This search runs through 12 crystals of four elements, one calculation at a time, until one has a minimum direct gap of 3.61 eV, within 0.10 eV. All calculations use LAK in VASP 6.6.1. These calculations start from structures that had already been relaxed, using PBEsol rather than the method applied here. The mean atomic mass needs no new calculation, since it is known for every candidate. Here it is.

```
candidate,mean atomic mass (u)
Ca2LaTaO6 (Pmm2),49.60
SrZrPd2Bi2 (R3m),134.94
Li2TaSbO6 (R3),41.26
ZrGePbO6 (P2),51.89
InCuW2O8 (P2),56.17
RbKI2O8 (R-3m),42.20
Al2InSbAs2 (Imm2),73.40
In2BAsP2 (I-4m2),62.89
BaSc2ZrO6 (R32),41.45
KLiTa2O6 (R3),50.39
KSc2AgS4 (P2/m),45.64
Ge4Sn2Te3Se3 (Cm),95.64
```

For crystals of four elements, earlier results suggest a useful rule: where the mean atomic mass is higher, the minimum direct gap is mostly smaller. This helps decide which candidate to try. The calculation for RbKI2O8, the first candidate, gives 3.20 eV. To bring the value up toward the target, we take Li2TaSbO6, with a lower mean atomic mass of 41.26 u. Its result is 4.37 eV. This is too high, so the next candidate should have a higher mean atomic mass: BaSc2ZrO6, with 41.45 u. It gives 3.67 eV. This result is within the tolerance, and so this crystal is the answer to the search.